Adjusting share of Ni replaced by Fe to reach a specified volume per atom in LuNi2B2C (I4/mmm)

Which share of Ni replaced by Fe gives LuNi2B2C (I4/mmm) a volume per atom of 10.011 Å³, to within 0.001 Å³? This is determined by calculations with LDA in VASP. Only the settings 0, 25, 50, 75 and 100 % are available for runs.

At 100 %, the result is 10.181 Å³. Too high at the extreme setting, so the next run moves inward. At 50 % the result is 10.043 Å³. The last step went in the right direction but not far enough. The next run, at 0 %, goes further and gives 10.011 Å³. This is within the tolerance, and the search ends after three runs.

The table lists every run above in the order of execution.

| share replaced (%) | volume per atom (Å³) |
|---|---|
| 100 | 10.181 |
| 50 | 10.043 |
| 0 | 10.011 |